Target: a maximum zone-centre phonon frequency without LO shift of 145.7 cm⁻¹, within 30.0 cm⁻¹, among 16 crystals that contain potassium. Calculations run one candidate at a time, with PBEsol in VASP.

Volume per atom of each candidate, from earlier calculations:

| candidate | volume per atom (Å³) |
|---|---|
| KClO3 (Pnma) | 17.3 |
| K2HgO2 (I4/mmm) | 21.1 |
| KNaTa2O6 (P4/mmm) | 12.5 |
| K2SnI6 (Fm-3m) | 41.2 |
| KLiBi2O6 (R32) | 13.6 |
| KTiCuN2 (P-4m2) | 15.6 |
| K3Bi (Fm-3m) | 39.1 |
| KLaZr2O6 (Amm2) | 14.0 |
| KLaTi2O6 (Amm2) | 11.8 |
| KLiS2 (P3m1) | 23.5 |
| RbKS3 (Cmc2_1) | 27.5 |
| KTaO3 (Cmmm) | 13.3 |
| K2SrTa2O7 (I4/mmm) | 14.3 |
| K6NCl3 (Fm-3m) | 35.2 |
| KCdP (P4/nmm) | 25.0 |
| K2S (antifluorite) | 33.0 |

Guide for the choice: in earlier results for crystals that contain potassium, volume per atom and maximum zone-centre phonon frequency without LO shift mostly move in opposite directions, a larger volume per atom with a lower maximum zone-centre phonon frequency without LO shift.

1. Starting with KLaTi2O6: 740.5 cm⁻¹.
2. That is too high, so the next candidate should have a larger volume per atom: K2S, with 33.0 Å³, which gives 166.2 cm⁻¹.

The calculation for K2S gives 166.2 cm⁻¹, which meets the target. Total: two runs.